The lattice parameter c of HfAl2PbO6 (I-42m) as a function of pressure

The question here concerns HfAl2PbO6 (I-42m): for what pressure is its lattice parameter c equal to 7.50 Å, within 0.01 Å? I address it with PBEsol, as implemented in VASP 6.6.1. The available data are limited to the settings 0, 5, 10 and 20 GPa.

I started the search at 0 GPa, where the value comes out as 7.56 Å. The value so far is too high. Since pressure usually shortens the lattice parameters, I move to 10 GPa, which gives 7.50 Å. That is close enough to 7.50 Å, and the search is complete.